To find the crystal among 8 crystals that contain nickel whose shear modulus is 77.1 GPa, within 0.4 GPa, the candidates were calculated one by one with LAMMPS at the EAM level. The following table summarises the mean nearest-neighbour distance of each candidate as known from earlier calculations.

| candidate | structure | mean nearest-neighbour distance (Å) |
|---|---|---|
| Fe2Co3Ni2Pd | Pmm2 | 2.510 |
| Fe7Ni | Pmmm | 2.447 |
| Fe2Co3Ni3 | Fmmm | 2.508 |
| Fe2Ni5Pd | I4/mmm | 2.548 |
| CoNi2Pd | P3m1 | 2.516 |
| Ni5Pd | P-6m2 | 2.508 |
| Fe2NiAg | P3m1 | 2.573 |
| Ni2PdPt2 | Cm | 2.607 |

Among crystals that contain nickel, previous results suggest that when the mean nearest-neighbour distance is larger, the shear modulus is mostly lower, so this relation was used to select candidates.

I started with Ni2PdPt2, and its shear modulus comes out as 56.9 GPa.

As this is too low, a crystal with a smaller mean nearest-neighbour distance was needed, so CoNi2Pd (mean nearest-neighbour distance of 2.516 Å) came next and gave 55.5 GPa.

Contrary to the rule of thumb, the result for CoNi2Pd went away from the target, showing that the mean nearest-neighbour distance is not all that counts, and so the search carries on. Because the last result is too low, Fe7Ni was taken next, as its mean nearest-neighbour distance of 2.447 Å is smaller, and the calculation gives 77.1 GPa.

Since this result lies within the tolerance, this crystal is the one being looked for, and the search was complete after three runs.